The aim is to find the biaxial strain in the (111) plane at which the minimum direct gap of CdS (zinc blende) reaches 0.936 eV, within 0.005 eV. This is determined by calculations with PBE in the unnamed code. Calculations are available only at -0.75, 0, +0.75 and +1.5 %.

At 0 %, the first calculation yielded 1.041 eV.
The value exceeds the target, and with a single point the direction of change is unknown. A second calculation at +0.75 % gave 0.989 eV.
From a straight line through the last two points, the target is expected at approximately +1.51 %, so the nearest available setting, +1.5 %, was used next, giving 0.939 eV.
This is within the tolerance of the target, and the search was ended after three runs.

All runs described above are listed in the following table in the order in which they were carried out.

```
strain (%)  minimum direct gap (eV)
0                             1.041
0.75                          0.989
1.5                           0.939
```